For GaP (wurtzite), the biaxial strain in the (0001) plane is varied until the strain normal to the plane is within 0.060 % of -0.525 %. The runs use LDA in SIESTA 5.4.2. Results can be obtained for -1.5, -0.75, +0.75 and +1.5 %, and for no setting in between or beyond.

The first run, at -1.5 %, gives 0.590 %. So far the result is too high. It is known that a crystal that is stretched in a plane usually gets thinner across it. This points to +0.75 % as the next setting, and it gives -0.279 %. From a straight line through the two latest points, the target lies at about +1.39 %. At +1.5 %, the nearest setting, the result is -0.546 %. This run is within the tolerance. No further settings are tried.